A crystal with a given work function among films that contain gold

Among 14 films that contain gold, we look for one with a work function of 4.278 eV, to within 0.100 eV. Candidates are calculated one after another with PBEsol in Quantum ESPRESSO 7.5. Table: mean nearest-neighbour distance for each candidate, taken from earlier calculations.

| candidate | crystal structure | film | mean nearest-neighbour distance (Å) |
|---|---|---|---|
| BaMnAu2(110) | P4/mmm | 7.3 Å | 2.84 |
| VZn2Au(110) | P4/mmm | 5.8 Å | 2.59 |
| TiAu4(001) | I4/m | 7.9 Å | 2.73 |
| MgGaAu2(10-10) | P6_3/mmc | 11.4 Å | 2.63 |
| MnAu2(001) | I4/mmm | 12.9 Å | 2.74 |
| K2Au3(100) | Immm | 4.8 Å | 2.99 |
| LaAu2(10-11) | P6/mmm | 13.5 Å | 2.85 |
| Au7Pd2(110) | – | 13 Å, Pd at the surface | 2.74 |
| Au3Pt(010) | C2/m | 8.5 Å | 2.75 |
| NiAu(001) | C2/m | 17.1 Å | 2.53 |
| Ca3Au(100) | Pnma | 7.8 Å | 3.06 |
| Fe2Au(111) | – | 7 Å, Fe at the surface | 2.69 |
| ZrCdAu(110) | – | 10 Å, Cd at the surface | 2.82 |
| MnAu4(110) | I4/m | 13.7 Å | 2.76 |

Guide for the search: in earlier results for films that contain gold, a larger mean nearest-neighbour distance mostly came with a smaller work function.

Starting with Ca3Au(100), the work function comes out as 2.562 eV.

The value falls short of the target. A crystal with a smaller mean nearest-neighbour distance is next, MnAu4(110) with 2.76 Å, and it gives 4.981 eV.

A straight line through the last two points reaches the target at a mean nearest-neighbour distance near 2.85 Å. Closest among the rest is LaAu2(10-11), with 2.85 Å, giving 3.357 eV.

The linear estimate from the last two results places the target near a mean nearest-neighbour distance of 2.80 Å. The closest candidate left is ZrCdAu(110) (2.82 Å), which yields 4.194 eV.

That meets the tolerance. The search ends here after four runs.